Pressure needed for a chosen minimum direct gap in PbAsO3 (Fm-3m)

Which pressure brings the minimum direct gap of PbAsO3 (Fm-3m) to 1.26 eV within 0.01 eV? Runs with PBE in GPAW answer this. Before the calculations, the structures were relaxed with PBEsol. The search is limited to 0, 2, 4 and 8 GPa. Runs at other settings are not possible.

We start at 0 GPa. The result is 1.17 eV. After a first run at the end of the range that came out too low, only one direction is left. 2 GPa gives 1.19 eV. A straight line through the last two points gives about 9.0 GPa. The nearest available setting is 8 GPa. It yields 1.26 eV. This lies within the tolerance of the target. The search took three runs.